### Target volume per atom of K3Sb (P6_3/mmc): search over the isotropic strain

At which isotropic strain does K3Sb (P6_3/mmc) reach a volume per atom of 42.8 Å³, within 0.1 Å³? This is answered with PBEsol calculations in the unnamed plane-wave code. Only the settings 0, +0.75, +1.5 and +2.25 % are available for calculation.

The first run, at 0 %, gives 41.8 Å³. The search has so far given a value that is too low. We used the fact that a stretched lattice has more volume per atom to choose the next setting. That setting is +0.75 %. The result is 42.8 Å³. The target is met within the tolerance. The search ends with this run.